### Picking a crystal by its minimum direct gap from crystals of three elements

The task: among 10 crystals of three elements, find one with a minimum direct gap of 0.7 eV, within 0.1 eV. Each candidate takes an HSE06@PBE calculation in GPAW, run one after another. The structures themselves were relaxed with LDA, not with the method used for the values.

We already have the mean atomic mass for all of them, as listed below.

\begin{tabular}{lrr}
\hline
candidate & structure & mean atomic mass (u) \\
\hline
IrAsS & Pmn2\_1 & 99.73 \\
InAlSb2 & P-4m2 & 96.33 \\
BaCa2Sb2 & P-3m1 & 92.20 \\
Pb2TeSe & R-3m & 155.24 \\
MgZn5O6 & P3m1 & 37.27 \\
WSnO5 & Pmn2\_1 & 54.65 \\
SnSiO4 & I4\_1md & 35.13 \\
LuGaO3 & R3c & 58.54 \\
NaGe3P3 & Pmc2\_1 & 47.69 \\
B3SbAs2 & Imm2 & 50.67 \\
\hline
\end{tabular}

Earlier results for crystals of three elements show that those with a higher mean atomic mass mostly have a smaller minimum direct gap. We use this to guide the choice.

The calculation for WSnO5, the first candidate, gives 2.8 eV. The result is above the target, so we move to a higher mean atomic mass. The crystal IrAsS, at 99.73 u, gives 2.3 eV. To come down, we choose Pb2TeSe, whose mean atomic mass is higher, at 155.24 u. Its result is 0.7 eV. So this is the crystal we wanted, found after three runs.